The question was which of 8 crystals of space group Amm2 has a band gap of 0.69 eV, within 0.09 eV. The band gap was calculated with optPBE-vdW in VASP 6.6.1, for one candidate at a time. The mean atomic mass is already known for every candidate and is listed below:

| candidate | mean atomic mass (u) |
|---|---|
| Sc3AlN4 | 27 |
| Zn4AlGaAg2Se8 | 75 |
| ZrW2MoN2 | 97 |
| BaTiO3 | 47 |
| ZrNbW2N2 | 97 |
| ZrTiW2N2 | 89 |
| ScAl3N4 | 23 |
| ZrVW2N2 | 90 |

Earlier results for crystals of space group Amm2 show that those with a higher mean atomic mass mostly have a smaller band gap, and this was used to guide the choice of candidates.

First, ZrNbW2N2 was calculated, with a result of 0.00 eV. Too low a result was obtained, and the next candidate, Zn4AlGaAg2Se8, was picked for its lower mean atomic mass of 75 u. Its result is 0.72 eV. After two runs, Zn4AlGaAg2Se8 was found to meet the target, with 0.72 eV.